Task: set the biaxial strain in the (001) plane so that the effective electron mass of WMoO6 (P2_1/m) is 0.80 mₑ, within 0.02 mₑ. Method: rVV10. Program: the unnamed code. The available settings are -2, -1, 0, +1 and +2 %. No other setting can be run.

Start at 0 %. The run gives 0.60 mₑ. The result lies below the target. A second run at -1 % is needed to find the direction. It gives 0.51 mₑ. A straight line through the last two runs reaches the target at about +2.2 %. The nearest available setting is +2 %. It gives 0.81 mₑ. The result is close enough to the target. No further run is needed.

All runs described above are given below, in order.

| strain (%) | electron mass (mₑ) |
|---|---|
| 0 | 0.60 |
| -1 | 0.51 |
| 2 | 0.81 |